# Searching among crystals that contain lithium for a prescribed longitudinal speed of sound

This section follows a search among 13 crystals that contain lithium for a longitudinal speed of sound of 6.02 km/s, within 0.10 km/s, in which the candidates are calculated one at a time with PBE in CP2K.

The volume per atom of each candidate is already known from earlier calculations and is listed in the following table.

```
candidate                  volume per atom (Å³)
LiPb (CsCl type)                          23.53
LiTa2AgO6 (R32)                           11.67
LiZnP (half-Heusler)                      15.89
LiYS2 (R-3m)                              20.48
LiCl (rock salt)                          17.21
LiYTe2 (R3m)                              37.43
SrLi3ScTe4 (P-43m)                        34.02
LiSrH3 (cubic perovskite)                 11.19
LiPt (CsCl type)                          12.89
LiIn2Ru (Heusler)                         17.61
Li2InPb (P4/mmm)                          21.85
Li6MoO6 (R-3)                             10.12
LiSbS2 (R-3m)                             20.85
```

Earlier results for crystals that contain lithium show that those with a larger volume per atom mostly have a lower longitudinal speed of sound. This guides the choice among the candidates.

A first calculation, for SrLi3ScTe4, gives 3.31 km/s.

As the last result is too low, we move to LiIn2Ru, whose volume per atom is smaller at 17.61 Å³, and obtain 4.27 km/s.

Since the result falls short of the target, we turn to a smaller volume per atom and take Li6MoO6, with 10.12 Å³, which gives 7.07 km/s.

The last two results, read as a straight line, place the target at a volume per atom of about 12.93 Å³. This points to LiPt, the nearest of the remaining candidates at 12.89 Å³, which gives 3.69 km/s.

Taking the last two results as lying on a straight line, one expects the target near a volume per atom of 10.98 Å³. We therefore calculate LiSrH3, whose volume per atom of 11.19 Å³ is the closest left, and obtain 6.02 km/s.

With this value inside the tolerance, the crystal in question has been found.